Which thickness of a film with (010) faces brings the mean nearest-neighbour distance of TaNbO5 (Cm) to 1.8768 Å, within 0.0010 Å? SevenNet-l3i5 calculations in SevenNet are made at several settings to find out. Runs are available only at 3.8, 5.8, 7.7 and 9.6 Å.

A first calculation at 3.8 Å yields 1.8641 Å. The starting setting lay at the limit of the range, and its value was below the target. All remaining candidates lay on one side of it. 5.8 Å was tried next and gave 1.8740 Å.

Since the target was not yet reached, the search goes further to 7.7 Å, which gives 1.8769 Å. This lies within the tolerance of the target, so the search ends.

The complete sequence of runs is given in the following table.

| thickness (Å) | mean nearest-neighbour distance (Å) |
|---|---|
| 3.8 | 1.8641 |
| 5.8 | 1.8740 |
| 7.7 | 1.8769 |